At what share of Na replaced by Li does the lattice parameter b of NaNO2 (Imm2) reach 5.08 Å, within 0.02 Å? Calculations with PBEsol in ABINIT answer this. Runs are possible only at 0, 33.3, 66.7 and 100 %.

We start at 0 % and get 5.41 Å. The value from the first run is too high. That run used an extreme setting, so every remaining setting lies on one side. We try 33.3 % next and get 5.27 Å. A straight line through the last two results points to 78 %. The nearest setting we can use is 66.7 %. It gives 5.16 Å. A straight line through the last two runs reaches the target near 91 %. The nearest available setting is 100 %, which gives 5.08 Å. That is within the tolerance, so no further run is needed. Total: four runs.